**Searching crystals that contain aluminium for a wanted electron mean free path at 300 K**

Which of 9 crystals that contain aluminium has an electron mean free path at 300 K of 14 nm, within 1 nm? We calculate the electron mean free path at 300 K for one candidate at a time, with r2SCAN in the unnamed plane-wave code.

Each candidate's Drude plasma energy is known from earlier calculations and is shown below.

| candidate | Drude plasma energy (eV) |
|---|---|
| Al3NiCuRu (P4mm) | 5.3 |
| TaAlCo2 (P4/mmm) | 5.3 |
| La3AlO (Pm-3m) | 3.9 |
| BaAl2AuGe (I4mm) | 3.9 |
| Ta2Al3Co (R-3m) | 3.4 |
| AlGaNi2 (Heusler) | 7.3 |
| TiTaAl2 (P4/mmm) | 5.3 |
| TaAl3Rh2 (P4mm) | 2.6 |
| Al3Ag (Pmmm) | 9.5 |

Earlier results show a rule for crystals that contain aluminium: if the Drude plasma energy is higher, the electron mean free path at 300 K is mostly longer too. The choice follows this rule. We start with Al3NiCuRu. Its electron mean free path at 300 K comes out as 11 nm. Since the value is too low, the next candidate has a higher Drude plasma energy: AlGaNi2 with 7.3 eV, giving 14 nm. This crystal meets the target within the tolerance, and the search ends after two runs.